Biaxial strain in the (001) plane needed for a chosen minimum direct gap in GeO2 (rutile)

We look for the biaxial strain in the (001) plane at which GeO2 (rutile) has a minimum direct gap of 1.578 eV. A deviation of up to 0.007 eV is accepted. Each run is a PBEsol+D3(BJ) calculation with GPAW. Only the settings 0, +0.5, +1 and +1.5 % are available for runs.

Run 1 is at +1 % and gives 1.481 eV.

The value is below the target. To find the direction, a second run is made at +1.5 %. The result is 1.438 eV.

Drawing a straight line through the last two results gives about -0.13 %. The next run is at 0 %, the nearest option. The result is 1.579 eV.

This matches 1.578 eV within the tolerance. No further runs are needed.